Goal: among 10 crystals of space group F-43m that contain oxygen, one with a net spin moment per atom of 0.98 μB, within 0.04 μB. The net spin moment per atom is calculated per candidate with PBE+U in VASP. The following table gives the volume per atom of the candidates, taken from earlier calculations.

```
candidate   volume per atom (Å³)
Mn4FeCoO8                   11.3
Cr6BiSbO12                  12.3
MnFeNi4O8                   10.5
MgFeNi4O8                   10.4
MnCoNi4O8                   10.4
Mn4ZnCoO8                   11.2
Mn5HgO8                     12.3
MnZnNi4O8                   10.4
Co5HgO8                     10.4
Ni4GeSnO8                   10.9
```

Earlier results for crystals of space group F-43m that contain oxygen suggest a rule. Those with a larger volume per atom mostly show a larger net spin moment per atom, and this steers the choice. The search begins with Ni4GeSnO8, which gives 0.00 μB. This is too low, so the next candidate has a larger volume per atom: Cr6BiSbO12, with 12.3 Å³. It gives 1.00 μB. This is the crystal the search was looking for.